## Finding the biaxial strain in the (0001) plane that sets the strain normal to the plane of WMo3N4 (P6_3mc)

We look for the biaxial strain in the (0001) plane at which WMo3N4 (P6_3mc) has a strain normal to the plane of -0.809 %, within 0.100 %. The runs use PET-MAD-S 1.6 in UPET 0.3.1. The available settings are -2, -1, +1 and +2 %. No other settings can be run.

A first calculation at -2 % returns 1.475 %.

The value so far is too high. Since a crystal that is stretched in a plane usually gets thinner across it, the next setting is +1 %. It gives -0.752 %.

The result meets the tolerance. We stop here.